### Selecting from crystals that contain indium by volume per atom

Which of 9 crystals that contain indium has a volume per atom of 33.9 Å³, within 0.8 Å³? The search answers this by calculating one candidate at a time with PBE in the unnamed plane-wave code.

The table below lists the known mean atomic mass of each candidate.

| candidate | structure | mean atomic mass (u) |
|---|---|---|
| NaSrInHg | P4/mmm | 106.5 |
| AlInSbP | R3m | 73.6 |
| InMo | CsCl type | 105.4 |
| Mg2InSn | Cmmm | 70.5 |
| InHO | Fddd | 43.9 |
| In3Sb2As | C222_1 | 110.5 |
| AgInTe2 | I-42d | 119.5 |
| In4Ni6CuPd | Pmm2 | 81.8 |
| ScInN2 | P3m1 | 46.9 |

Among crystals that contain indium, a higher mean atomic mass mostly goes with a larger volume per atom. The search uses this to pick candidates.

A first calculation for AgInTe2 yields a volume per atom of 35.1 Å³. The result is too high. So the search turns to a lower mean atomic mass. The choice is In3Sb2As, at 110.5 u. Its result is 34.1 Å³. This value is close enough to the target. No further crystal is checked.